Share of Cu replaced by Ni and the mean nearest-neighbour distance of CuO (P4_2/mmc)

Problem: determine the share of Cu replaced by Ni that gives CuO (P4_2/mmc) a mean nearest-neighbour distance of 1.889 Å ± 0.002 Å. Method: HSE06, as run in the unnamed plane-wave code. The admissible settings are 0, 25, 50, 75 and 100 %, and no values between them are computed.

The first run, at 75 %, gives 1.874 Å. The value is too low. To learn which way it moves, a second run is made at 100 %, and the result is 1.867 Å.

From a linear estimate based on the last two runs, the target should be reached at roughly 21 %. The nearest available setting is 25 %, so the next run is made there. It gives 1.894 Å. A straight line through the last two runs reaches the target at about 39 %. The nearest available setting is 50 %, which gives 1.890 Å. The target is reached within the tolerance after four runs, and the search ends here.